## Mean nearest-neighbour distance of GaBiTeSe2 (P3m1) as a function of pressure

Target: a mean nearest-neighbour distance of 2.798 Å ± 0.001 Å for GaBiTeSe2 (P3m1), by adjusting the pressure. Calculations: r2SCAN+D3(BJ), VASP 6.6.1. Only the settings 0, 0.5, 1 and 1.5 GPa are available for runs.

A first run at 0.5 GPa yields 2.795 Å.
The value so far is too low. Since pressure usually brings the atoms closer together, the next setting is 0 GPa, which gives 2.800 Å.
No setting reaches the target. 0 GPa and 0.5 GPa are neighbouring settings whose results bracket 2.798 Å, but neither lies within the tolerance. The closer one is 0 GPa, with 2.800 Å. A straight line between the two results reaches the target at about 0.20 GPa.